Let us find the share of Te replaced by S at which WMoTe3Se (P3m1) reaches a lattice parameter a of 3.48 Å, to within 0.01 Å. We try settings one at a time, calculating each with VASP at the rev-vdW-DF2 level. For this exercise, a calculation can be done at 0, 33.3, 66.7 and 100 %, but not in between or beyond these values.

As a starting point we take 100 %, which gives 3.20 Å.

We began at one end of the range and got a value below the target. The search can only continue in one direction now. Trying 33.3 % gives 3.38 Å.

Still short of the target after a step in the right direction. We try 0 %, further on, and get 3.47 Å.

The result falls within the tolerance, so the search is finished after three runs.